# Finding the biaxial strain in the (001) plane that gives Ni6Pd2SiGe7 (Pm) the wanted density

Let's find which biaxial strain in the (001) plane brings the density of Ni6Pd2SiGe7 (Pm) to 8.34 g/cm³, within 0.01 g/cm³. The calculations use r2SCAN in VASP. The set of possible runs is limited to -1, -0.5, 0, +0.5 and +1 %.

Our first setting is 0 %, and it gives 8.26 g/cm³. The value so far is too low. We know that stretching a crystal usually lowers its density, so the next setting should lie on the side that corrects this. That points to -0.5 %, which gives 8.30 g/cm³. If we draw a straight line through the last two runs, it reaches the target at about -1.00 %. The nearest setting we can use is -1 %, and that gives 8.34 g/cm³. Since this is within the tolerance of the target value, there is no need for another run.

The table below gathers the runs we just walked through, listed in the order they were done.

| strain (%) | density (g/cm³) |
|---|---|
| 0 | 8.26 |
| -0.5 | 8.30 |
| -1 | 8.34 |